# Finding a target density of states near the Fermi level within crystals that contain tantalum

Here I try to find, out of 9 crystals that contain tantalum, one whose density of states near the Fermi level is 0.38 states/eV per atom within 0.02 states/eV per atom. Each candidate is calculated separately with r2SCAN in GPAW. For all candidates, the mean atomic mass is known in advance:

```
candidate,structure,mean atomic mass (u)
TaNbGa6,P4/mmm,86.52
Ta2NbRu3,P4/mmm,126.34
TaMoC2,P-6m2,75.23
TaGe,zinc blende,126.79
TaMo2N3,P-3m1,69.15
Ta6InSn,Pm-3,164.90
TaNbC2,P4/mmm,74.47
TaNb2P3,Immm,76.61
Ta5VN3,Cm,110.86
```

I chose candidates with this in mind: among crystals that contain tantalum, earlier results show that the density of states near the Fermi level is mostly higher where the mean atomic mass is higher.

I start with TaNbGa6, whose density of states near the Fermi level comes out at 0.13 states/eV per atom.

Too low, so next comes Ta5VN3 with a higher mean atomic mass of 110.86 u, giving 0.38 states/eV per atom.

This crystal meets the target of 0.38 states/eV per atom, which ends the search.